My goal was to find, among 14 crystals of space group I4mm, one whose transverse speed of sound comes to 2.68 km/s within 0.10 km/s. I ran r2SCAN calculations in the unnamed plane-wave code for one candidate at a time.

From earlier calculations, the mean nearest-neighbour distance of each candidate is already known:

| candidate | mean nearest-neighbour distance (Å) |
|---|---|
| Ba4I2BrClF4 | 2.9183 |
| TiAlAg | 2.7543 |
| NbVMo | 2.6813 |
| BaCa3Sb2O | 2.7757 |
| Ta2V2Si4As3P | 2.5447 |
| TiWGe | 2.7194 |
| TiAlCu | 2.5936 |
| Ti2Al2RhIrRu2 | 2.6095 |
| BaSr2CaSb2O | 2.8250 |
| Fe2Si3Ge | 2.3420 |
| SrPdGe3 | 2.6765 |
| LaGa3Rh | 2.6172 |
| Ti2NbC2N | 2.1276 |
| Nb2V2Si4As3P | 2.5470 |

I chose with one rule in mind: for crystals of space group I4mm, earlier results show the mean nearest-neighbour distance and the transverse speed of sound mostly move in opposite directions, so a larger mean nearest-neighbour distance points to a lower transverse speed of sound.

I started with Ti2Al2RhIrRu2, whose transverse speed of sound came out at 3.50 km/s. Too high. Next I took TiAlAg, whose mean nearest-neighbour distance is larger (2.7543 Å), and got 3.18 km/s. That was too high. I tried BaSr2CaSb2O next, with a mean nearest-neighbour distance of 2.8250 Å, which is larger, and found 2.28 km/s. The last two points, on a straight line, suggest a mean nearest-neighbour distance of about 2.7936 Å. Among those left, BaCa3Sb2O is nearest with 2.7757 Å. It came out at 2.47 km/s. After four runs, I have to stop the search without a match. Going by the results so far and the rule I used to pick candidates, the crystal we want should have a mean nearest-neighbour distance between 2.7543 Å and 2.7757 Å, but none of the candidates I haven't tried yet falls in that range. The closest I got was BaCa3Sb2O's, at 2.47 km/s.